The biaxial strain in the (001) plane is sought at which the maximum atomic spin moment of Fe3NiPt (P4mm) comes to 2.768 μB (tolerance 0.005 μB). Method: AM05 in SIESTA 5.4.2. The crystal structures were relaxed beforehand with PBEsol. The calculations can be run at -1.6, -0.8, 0, +0.8 and +1.6 % and at no other setting.

Start at 0 %, which gives 2.818 μB. Too high, and one run shows no direction, so a second run follows at +1.6 %: 2.868 μB. Drawing a straight line through the last two results gives roughly -1.60 %. The closest setting, -1.6 %, yields 2.769 μB. The target of 2.768 μB is met within the tolerance, and the search stops here.